At which share of N replaced by P does the mean nearest-neighbour distance of GaN (rock salt) reach 2.57 Å within 0.02 Å? Determined by calculations with r2SCAN+SOC in the unnamed plane-wave code. The available settings are limited to 0, 25, 50, 75 and 100 %.

Starting at 50 %, the result is 2.36 Å. The result is too low, but a single run does not give the direction. At 75 %: 2.47 Å. A straight line through the last two results points to about 98 %. The nearest setting, 100 %, gives 2.56 Å. The search is complete after three runs, as this result lies within tolerance.